# Searching crystals that contain aluminium for a desired effective electron mass

The question here is which of 10 crystals that contain aluminium has an effective electron mass of 0.285 mₑ to within 0.020 mₑ. We calculate the effective electron mass candidate by candidate with LAK, using VASP. All structures were taken from an earlier relaxation with PBE.

The minimum direct gap of each candidate is known from earlier calculations and is listed below.

```
candidate	minimum direct gap (eV)
YSc2Al3N6 (C2/m)	1.54
Y2Sc4AlN7 (R3m)	1.51
La2LuAlO6 (P4/mmm)	2.80
LaLuAl2O6 (R3)	5.94
Al4Sb3As (P-43m)	1.51
La2Al3BiO9 (Cmmm)	4.12
Sc4Al2GaN7 (I4mm)	0.95
HfAl2SnO6 (P4/mmm)	2.76
AlGa4As5 (R3m)	1.26
ScAlGa2O6 (Cm)	3.65
```

In earlier results for crystals that contain aluminium, candidates with a larger minimum direct gap mostly also had a larger effective electron mass, so we let the minimum direct gap steer the search.

First in line is La2LuAlO6. Its effective electron mass is 0.628 mₑ.

The value lies above the target, so we move to HfAl2SnO6, whose smaller minimum direct gap of 2.76 eV should help. It gives 0.572 mₑ.

Since the value is too high, the next candidate should have a smaller minimum direct gap. We chose YSc2Al3N6, with 1.54 eV, and found 0.353 mₑ.

A linear estimate from the two latest results points to a minimum direct gap around 1.16 eV, and AlGa4As5 (1.26 eV) is the nearest candidate still left. It gives 0.073 mₑ.

The result falls short of the target, which points to a larger minimum direct gap. We therefore take Y2Sc4AlN7 (1.51 eV) and obtain 0.297 mₑ.

That result lies within the tolerance, which makes this crystal the one sought. The search took five runs in total.